The question for Ti2Ga (P6_3/mmc) is this: at which biaxial strain in the (0001) plane does its mean nearest-neighbour distance come to 2.53 Å, within 0.01 Å? Calculations with LDA in Quantum ESPRESSO will tell us. The calculations, however, can be carried out only at -4.5, -3, -1.5 and 0 %, so any answer has to come from among these settings.

We begin at 0 %, where the calculation yields 2.59 Å. We know that stretching a crystal usually moves its atoms apart. With the current value too high, this points us toward -3 %, and the run there gives 2.56 Å. The direction was right and the step too short, so we continue to -4.5 % and find 2.54 Å. At -4.5 % we have 2.54 Å, close enough to 2.53 Å, and the search is complete after three runs.